**Searching crystals that contain strontium for a target maximum zone-centre phonon frequency without LO shift**

The aim is to find, among 11 crystals that contain strontium, a crystal whose maximum zone-centre phonon frequency without LO shift is 400.9 cm⁻¹ within 30.0 cm⁻¹. Each candidate is calculated in turn with r2SCAN in VASP 6.6.1.

Each candidate's mean nearest-neighbour distance is known from earlier calculations and appears in the following table.

```
candidate   structure  mean nearest-neighbour distance (Å)
SrTe        rock salt                               3.3559
BaSrTiSnO6       Pmmm                               2.1549
SrH2             Pnma                               2.4742
BaSr2O3         P-3m1                               2.6285
Sr2ZrO4        I4/mmm                               2.1722
SrClF          P4/nmm                               2.6975
SrAs2C           R-3m                               2.1176
SrGaSnH          P3m1                               2.1760
SrSi2          P4_332                               2.6827
SrHfN2           R-3m                               2.3448
SrAlGa          P-6m2                               2.8533
```

Among crystals that contain strontium, a larger mean nearest-neighbour distance mostly goes with a lower maximum zone-centre phonon frequency without LO shift, according to earlier results. The choice of candidate follows this.

The search starts with SrGaSnH, which gives 1252.2 cm⁻¹. The result is too high. Next is SrAlGa, whose mean nearest-neighbour distance is larger at 2.8533 Å, and it gives 292.9 cm⁻¹. By a straight line through the last two results, the target lies at a mean nearest-neighbour distance of roughly 2.7770 Å. Next is SrClF (2.6975 Å), with a result of 315.3 cm⁻¹. The value falls short, so the next candidate has a smaller mean nearest-neighbour distance: BaSr2O3 (2.6285 Å), giving 432.4 cm⁻¹. That is too high, so a crystal with a larger mean nearest-neighbour distance comes next: SrSi2, with 2.6827 Å. It gives 410.4 cm⁻¹. It is therefore the crystal that was sought, and no further candidates need checking.